# Finding the volume per atom that gives MoSb (zinc blende) a chosen pressure

We want to know at which volume per atom the pressure of MoSb (zinc blende) comes to -2.9 GPa, allowing a deviation of 0.5 GPa. Calculations with PBE in the unnamed code give the answer. Calculations are available at 27.147, 27.577, 28.153, 28.726, 29.301, 29.876, 30.737 and 31.599 Å³ and at no other settings.

At 28.153 Å³, the first run gives a value of 1.6 GPa.

We know that a smaller volume means a higher pressure. With the current value too high, this points to 28.726 Å³ as the next setting, which gives 0.0 GPa.

A linear estimate from the last two runs puts the target near 29.76 Å³. The nearest setting we can use is 29.876 Å³. It gives -2.8 GPa.

Since this is close enough to -2.9 GPa, the search is complete.